Calculations with PBEsol+D3(BJ) in SIESTA are used to find the strain along [110] under uniaxial stress at which AlP (zinc blende) has a volume per atom of 20.22 Å³, to within 0.01 Å³. Calculations are available for -0.5, 0, +0.5 and +1 % only.

A first run at 0 % gives 20.26 Å³.

It is known that stretching a crystal usually gives it more volume. As the current value is too high, -0.5 % is run next and gives 20.22 Å³.

This result lies within the tolerance, so no further runs are made.